Goal: an effective hole mass of 0.656 mₑ for W3MoSe8 (Pmm2), within 0.020 mₑ, by varying the strain along [010] under uniaxial stress. All runs use GFN1-xTB in tblite. Runs are possible only at -3, -1.5, 0 and +1.5 %.

Run 1 at 0 %: 0.761 mₑ. This is too high, and one run does not show which way to go, so a second run is made at -3 %. It gives 0.490 mₑ.

From a straight line through the last two results, the target lies near -1.2 %. At -1.5 %, the closest available setting, the result is 0.650 mₑ. The tolerance is met, which completes the search after three runs.